Here is a search problem. Which of these 9 crystals that contain silicon has a volume per atom of 17.3 Å³ to within 0.3 Å³? We answer it with VASP at the PBE+U level, one candidate after another.

The candidates and their known mean atomic mass are as follows.

\begin{tabular}{lr}
\hline
candidate & mean atomic mass (u) \\
\hline
Gd2Pt7SiP3 (I-4m2) & 139 \\
Tl2Co2Si2O7 (Ama2) & 53 \\
Ba4EuAl2Si7 (C2/m) & 68 \\
EuSc2PdSi3 (Pnma) & 62 \\
RbVSi3O9 (P-6c2) & 26 \\
Cs2Mn3SiF12 (R-3m) & 38 \\
NdEu2Mn6Si6 (I4/mmm) & 63 \\
EuYGaSi3 (Pnma) & 66 \\
CaCrSi2O7 (Cmcm) & 24 \\
\hline
\end{tabular}

For crystals that contain silicon, earlier results show the mean atomic mass and the volume per atom mostly rising together, so a higher mean atomic mass suggests a larger volume per atom. That guides our choice. We start with Ba4EuAl2Si7, which gives 27.2 Å³. That's above the target. Next is CaCrSi2O7, whose mean atomic mass is lower at 24 u, and it gives 12.6 Å³. Using a linear estimate through the last two points, we aim for a mean atomic mass of about 38 u. That leads us to Cs2Mn3SiF12, with 38 u, and the result is 17.1 Å³. This crystal fits the target, and the search is done.